Which biaxial strain in the (111) plane brings the in-plane stress of Na3SbO4 (P-43n) to 0.73 GPa within 0.07 GPa? r2SCAN runs in VASP 6.6.1 decide it. Runs are possible only at -2, -1, +1 and +2 %.

Start at -2 %, giving -0.72 GPa. The value is too low. Since more stretching needs more tensile stress, the next setting is -1 %, which gives -0.37 GPa.

A straight line through the last two results points to about +2.1 %. +2 % is the nearest setting and gives 0.75 GPa. This lies within tolerance. No further runs are needed.

Each run made so far appears below, in the order it was made.

| strain (%) | in-plane stress (GPa) |
|---|---|
| -2 | -0.72 |
| -1 | -0.37 |
| 2 | 0.75 |